# Finding the strain along [100] under uniaxial stress at which Pt2MoSi3 (Pmc2_1) reaches a target density

Sought: the strain along [100] under uniaxial stress that brings the density of Pt2MoSi3 (Pmc2_1) to 10.712 g/cm³, within 0.006 g/cm³. Each run uses r2SCAN in VASP. The choice is limited to 0, +1, +2 and +3 %, since calculations are possible at these settings and at no others.

At +1 %, the first calculation gives 10.671 g/cm³. It is known that stretching a crystal usually lowers its density. Because the current value is too low, the next run used 0 % and obtained 10.713 g/cm³.

This is within the tolerance. The search is complete after two runs. Between the runs, interpolation puts exactly 10.712 g/cm³ at about +0.02 %.